### Selecting one of the crystals that contain oxygen by its band gap

Among 9 crystals that contain oxygen, we look for one with a band gap of 6.208 eV ± 0.100 eV. Candidates are calculated one by one with HSE06@PBE in GPAW 26.7.0. The calculations start from structures that had already been relaxed with PBE.

The mean atomic mass of each candidate is already known:

```json
[
  {"candidate": "Na2SO4", "structure": "Fddd", "mean atomic mass (u)": 20.3},
  {"candidate": "ZrHfPb2O6", "structure": "Pmm2", "mean atomic mass (u)": 78.0},
  {"candidate": "Ca2WMoO8", "structure": "C2", "mean atomic mass (u)": 40.7},
  {"candidate": "TaAg2SbO6", "structure": "R-3", "mean atomic mass (u)": 61.4},
  {"candidate": "Na2LiN3O6", "structure": "Imm2", "mean atomic mass (u)": 15.9},
  {"candidate": "LiTaNbAgO6", "structure": "R3", "mean atomic mass (u)": 48.5},
  {"candidate": "ZnBe3O4", "structure": "I-42m", "mean atomic mass (u)": 19.6},
  {"candidate": "YNbO4", "structure": "P2_1", "mean atomic mass (u)": 41.0},
  {"candidate": "AlGa2P3O12", "structure": "C2", "mean atomic mass (u)": 25.1}
]
```

The choice follows a trend from earlier results for crystals that contain oxygen: where the mean atomic mass is higher, the band gap is mostly smaller.

The first calculation, for YNbO4, gives a band gap of 4.817 eV. To raise the value, the next choice has a lower mean atomic mass: ZnBe3O4, with 19.6 u, giving 6.166 eV. This crystal is the one that was looked for, so the search ends after two runs.